Finding the biaxial strain in the (001) plane that gives Mg2SiSnN4 (I-4) a chosen minimum direct gap

For Mg2SiSnN4 (I-4), the biaxial strain in the (001) plane is varied until the minimum direct gap reaches 2.242 eV within 0.010 eV, with each run calculated by PBEsol in Quantum ESPRESSO 7.5. The choice is limited to 0, +1.5, +3 and +4.5 %, because runs were possible only at these settings.

A first run at 0 % results in 2.440 eV. With the first run at the limit of the range and its value too high, only the settings on the far side were left to try. +1.5 % came next and gave 2.421 eV. The last step went the right way but not far enough, so the next run is at +4.5 %, further on. It gives 2.246 eV. This meets the target within the tolerance, which ended the search.